## Searching crystals of space group Pm-3m that contain chlorine for a wanted linear thermal expansion coefficient at 300 K

Using PET-OMAD-S in UPET, candidates among 14 crystals of space group Pm-3m that contain chlorine are calculated one by one until one has a linear thermal expansion coefficient at 300 K within 0.9 ×10⁻⁶/K of 44.5 ×10⁻⁶/K. Earlier calculations give the following values of bulk modulus for the candidates.

```
candidate	bulk modulus (GPa)
RbK3Cl4	17.76
Na4Br3Cl	21.79
KNa3Cl4	23.01
Na4BrCl3	24.28
Rb4BrCl3	15.36
Rb4Br3Cl	14.71
CsK3Cl4	17.65
Rb4ICl3	14.03
Rb3KCl4	16.70
K4H3Cl	18.72
K4Br3Cl	15.82
Ba3SrCl8	32.63
K4ICl3	16.28
Li4BrCl3	34.03
```

For crystals of space group Pm-3m that contain chlorine, earlier results suggest that a higher bulk modulus mostly comes with a smaller linear thermal expansion coefficient at 300 K. The candidates are picked with this in mind.

The search begins with K4Br3Cl, which gives 42.4 ×10⁻⁶/K. To bring the value up, Rb4ICl3 is taken next, since its bulk modulus is lower (14.03 GPa). The result is 44.9 ×10⁻⁶/K. That matches the target of 44.5 ×10⁻⁶/K, and the search stops after two runs.